### Selecting one of the crystals of space group P3m1 by its elastic constant C12

The question here is which of 13 crystals of space group P3m1 has an elastic constant C12 of 132 GPa, to within 3 GPa. I calculated the elastic constant C12 of the candidates one after another with PBE, using VASP 6.6.1. The mean nearest-neighbour distance of every candidate is known from earlier calculations and is given in the following table.

```
candidate  mean nearest-neighbour distance (Å)
AlGa2N3                                  1.936
AlMoN2                                   1.921
K2Mg2SbP                                 2.926
GaAlAs2                                  2.482
Zn3CdSe4                                 2.505
In2SbAs                                  2.734
Mg4Te2SeS                                2.622
Ga2InAs2P                                2.497
TaNbN                                    2.173
Mg2ZnCdS4                                2.438
Mg2ZnS3                                  2.408
NbSiC2                                   1.968
TiHgN2                                   1.974
```

The choice of candidates was guided by earlier results for crystals of space group P3m1, in which a larger mean nearest-neighbour distance was mostly accompanied by a lower elastic constant C12.

The first candidate was TaNbN, for which I obtained an elastic constant C12 of 118 GPa.

With the result too low, I selected TiHgN2, which has a smaller mean nearest-neighbour distance of 1.974 Å. It yielded 108 GPa.

For TiHgN2 the value moved away from the target rather than toward it. The mean nearest-neighbour distance therefore does not account for everything, but I kept using it as a guide. Since the result is below the target, the next candidate was AlGa2N3, with a smaller mean nearest-neighbour distance of 1.936 Å. This gave 106 GPa.

With AlGa2N3, the value went the wrong way, despite the rule of thumb. I conclude that the mean nearest-neighbour distance is not all that counts, and I continued with the remaining candidates. Since the result is below the target, the next candidate was AlMoN2, with a smaller mean nearest-neighbour distance of 1.921 Å. This gave 131 GPa.

With this result inside the tolerance, I identified this crystal as the one sought.